# Screening of crystals of three elements for a target effective electron mass

Target: an effective electron mass of 0.583 mₑ, within 0.030 mₑ, among 11 crystals of three elements. Each candidate is calculated separately with rSCAN in VASP 6.6.1. The calculations used structures previously relaxed with PBE. The minimum direct gap of each candidate, known from earlier calculations, is listed below.

| candidate | structure | minimum direct gap (eV) |
|---|---|---|
| Sr2NF | R-3m | 1.90 |
| ZnSiN2 | Pna2_1 | 3.97 |
| ZrTiS4 | P-4m2 | 0.58 |
| ScAl3O6 | Pm | 3.74 |
| Si2SnC3 | Imm2 | 1.49 |
| LaScO3 | P3m1 | 4.05 |
| ScBiO3 | P3m1 | 1.67 |
| SnSiO4 | P6_3 | 3.55 |
| NaS2N | Imm2 | 0.98 |
| PbSO4 | Pmn2_1 | 4.51 |
| HgPb2S3 | P-3m1 | 0.73 |

Among crystals of three elements, a larger minimum direct gap mostly goes with a larger effective electron mass, according to earlier results. The choice of the next candidate follows this trend.

First, ScBiO3 is calculated, giving 0.346 mₑ. Too low. Moving to a larger minimum direct gap, Sr2NF (1.90 eV) is calculated next and gives 0.363 mₑ. The value is below the target. The next candidate, SnSiO4, has a larger minimum direct gap (3.55 eV) and gives 0.587 mₑ. This crystal satisfies the tolerance for the target value 0.583 mₑ, which ends the search after three runs.